**Adjusting the lattice parameter a of Ti3TaSi4 (Pmmm) by share of Si replaced by Sn**

The question for Ti3TaSi4 (Pmmm) is at which share of Si replaced by Sn its lattice parameter a reaches 3.6044 Å, within 0.0040 Å. We answer it with PBEsol calculations in VASP. We cannot choose the setting freely, because runs are possible only at 0, 6.25, 12.5 and 25 %.

Our first run is at 6.25 %. It gives 3.5819 Å. Too low, then. To learn which way to go, a second run is made at 25 %, and it gives 3.6385 Å. Drawing a straight line through the last two results, we expect the target near 13.7 %. We run the closest available setting, 12.5 %, and obtain 3.6040 Å. The search ends here after three runs. At 12.5 % the value is 3.6040 Å, which meets the target.